Question: which of 12 crystals of space group P4/mmm has a volume per atom of 13.709 Å³, within 0.400 Å³? The volume per atom is calculated with RPBE in SIESTA 5.4.2, one candidate at a time.

The mean atomic mass of each candidate is already known:

```
candidate	mean atomic mass (u)
TaAl2Rh	84.46
Cs2TaNbO6	63.57
BaGa4Au3	125.89
Co2NiRuSi8	41.86
GaInSe2	85.62
BaGa4Ag3	92.48
TiCdSO2	44.87
BaGa4Cu3	75.86
Re2MoO9	51.03
HfNbC2	73.85
Pt6PbSb	187.43
Co2PdRuSi8	45.84
```

In earlier results for crystals of space group P4/mmm, mean atomic mass and volume per atom mostly rise together, with a higher mean atomic mass corresponding to a larger volume per atom. Candidates are chosen accordingly.

BaGa4Ag3 is taken first. Result: 24.229 Å³.

Since the result exceeds the target, the search turns to Co2NiRuSi8, whose mean atomic mass is lower, at 41.86 u. Its result is 13.810 Å³.

This meets the target within the tolerance, and the search among the crystals ends here.